Tuning AlAs (zinc blende) to a set volume per atom through the share of As replaced by Sb

Target: a volume per atom of 26.3 Å³ for AlAs (zinc blende), within 0.3 Å³. The share of As replaced by Sb is varied. Runs use r2SCAN in VASP. Runs are available only at 0, 25, 50, 75 and 100 %.

Run 1 at 0 % gives 22.9 Å³. Since the first value was too low and came from an end setting, the search can only move one way. It moves to 50 %, which gives 26.1 Å³. This meets the target of 26.3 Å³. No further runs.